**Finding the share of Mo replaced by Nb that gives MoS2 (P6_3/mmc) a chosen Young's modulus**

We want to know at which share of Mo replaced by Nb the Young's modulus of MoS2 (P6_3/mmc) reaches 97 GPa, within 1 GPa. We answer this with r2SCAN+D3(BJ) calculations in the unnamed plane-wave code. Runs are available at 0, 25, 50 and 100 % and at no other settings.

The search opens with a run at 50 %, which gives 84 GPa. The result is too low, but a single run says nothing about which way to go. A second run at 100 % gives 65 GPa. Fitting a straight line through the last two runs, we expect the target near 16 %. The closest setting available is 25 %, and there the result is 94 GPa. The change was in the right direction but too small. Going further, to 0 %, gives 101 GPa. The search ends without a match. The target of 97 GPa falls between the results of 0 % and 25 %, which are adjacent among the available settings, yet neither comes within the tolerance. Of the two, 25 % is closer, at 94 GPa, and linear interpolation puts the target near 14 %.